Finding the biaxial strain in the (001) plane that gives Zr3HfO8 (I-42m) a chosen minimum direct gap

The question here is at which biaxial strain in the (001) plane the minimum direct gap of Zr3HfO8 (I-42m) reaches 4.46 eV, within 0.01 eV. We answer it with PBE calculations in ABINIT. Keep in mind that runs are possible only at -3.6, -2.4, -1.2 and 0 %, and at no other setting.

A first run at 0 % gives 4.26 eV.

Since the first run sat at one end of the range and its value was already too low, there is only one direction left to go. So we move to -1.2 %, which gives 4.34 eV.

Closer, but not there yet. Going further, to -3.6 %, gives 4.46 eV.

This result is close enough to the target of 4.46 eV, which ends the search.